For Nb2Cr2CN (P4mm), we search for the strain along [100] under uniaxial stress that gives a density of 7.78 g/cm³ within 0.01 g/cm³, using PBEsol in VASP. For this question, the data set offers runs at -3, -1.5, 0, +1.5 and +3 % and nowhere else.

A first run at 0 % returns 7.88 g/cm³. The current value is too high, and stretching a crystal usually lowers its density. The search therefore continues with +3 %, where it finds 7.78 g/cm³. With this result inside the tolerance, the search is complete.